A crystal with an electron affinity of 5.88 eV, to within 0.10 eV, is to be found among 13 films that contain titanium. Each candidate is calculated in turn with r2SCAN in the unnamed plane-wave code. The structures used here were obtained beforehand by relaxation with PBEsol.

Listed below, for each candidate, is the band gap as obtained in earlier calculations.

| candidate | crystal structure | film | band gap (eV) |
|---|---|---|---|
| TiSiN2O(010) | Cc | 11.6 Å | 2.209 |
| CdTiO3(10-11) | R-3 | 8.7 Å | 3.189 |
| TiCrO4(100) | Pmn2_1 | 7.3 Å | 0.170 |
| TiWO4(100) | Imm2 | 4.0 Å | 0.732 |
| HfTiO4(001) | P2/c | 10.1 Å | 2.642 |
| TiCdCu2S4(100) | I-42m | 5.4 Å | 1.500 |
| HfTiCo2Sb2(11-20) | R3m | 8.4 Å | 0.278 |
| ZrTiPb2O6(010) | Amm2 | 8.0 Å | 3.182 |
| Ti3O5(001) | Cmcm | 5.0 Å | 1.206 |
| TiO2(110) | – | 12 Å, O at the surface | 2.672 |
| TiVO4(100) | P-42_1m | 9.1 Å | 0.324 |
| TiNiO3(0001) | R-3 | 9.0 Å | 1.380 |
| HfTiSe4(010) | Pc | 19.4 Å | 0.453 |

In the earlier results for films that contain titanium, the electron affinity was mostly smaller for crystals whose band gap is larger. This trend guided the order in which candidates were examined.

HfTiO4(001) is calculated first. An electron affinity of 3.66 eV is obtained.

With the result too low, TiVO4(100) is taken next, as its band gap of 0.324 eV is smaller. It gives 5.45 eV.

The last value lies below the target. Moving to a smaller band gap, TiCrO4(100) (0.170 eV) is calculated, and 5.91 eV is obtained.

The target of 5.88 eV is matched within the tolerance by this crystal, and the search was closed after three runs.